Zn4SeS3 (P3m1): determination of the thickness of a film with (11-20) faces required for a specified minimum direct gap

This memo sets out a search for the thickness of a film with (11-20) faces giving Zn4SeS3 (P3m1) a minimum direct gap of 2.35 eV within 0.03 eV, using PBEsol calculations in VASP 6.6.1. Runs are limited to 3.8, 5.7, 7.7 and 9.6 Å, and no intermediate settings are available.

The initial run was made at 5.7 Å and gave 2.55 eV.

The result exceeds the target, but one run cannot show the trend. A second run at 9.6 Å gives 2.33 eV. The value falls within tolerance, which concludes the search after two runs.